### Finding the pressure at which HfNb3O8 (Immm) reaches a set density

The density of HfNb3O8 (Immm) should reach 6.84 g/cm³ within 0.01 g/cm³. The pressure is varied to find the point. Method: r2SCAN, program: VASP. The available settings are 0, 3, 6 and 12 GPa. No others can be run.

At 12 GPa, the first calculation gives 7.06 g/cm³. The result is too high. From physics, pressure raises the density. That points to 6 GPa as the next setting. 6 GPa gives 6.92 g/cm³. By a straight line through the last two results, the target lies near 2.6 GPa. 3 GPa is the closest setting available. It yields 6.84 g/cm³. The target was 6.84 g/cm³. This result is within the tolerance. No further runs are needed.

All runs are listed below in the order they were made.

\begin{tabular}{lr}
\hline
pressure (GPa) & density (g/cm³) \\
\hline
12 & 7.06 \\
6 & 6.92 \\
3 & 6.84 \\
\hline
\end{tabular}